## Minimum direct gap of ScVO4 (I4_1/amd) as a function of biaxial strain in the (001) plane

For ScVO4 (I4_1/amd), which biaxial strain in the (001) plane gives a minimum direct gap of 3.26 eV, within 0.01 eV? Each run is an AK13 calculation in VASP 6.6.1. The geometries come from an earlier relaxation with HSE06. The calculations can be done at 0, +1, +2 and +3 % and at no other setting.

A first calculation at 0 % yields 3.16 eV. A value that is too low at an end setting leaves one direction open. The search takes that direction. +2 % gives 3.22 eV.

Draw a straight line through the last two results. It meets the target at roughly +3.3 %. Next run: +3 %, giving 3.26 eV. This lies within the tolerance. The search ends.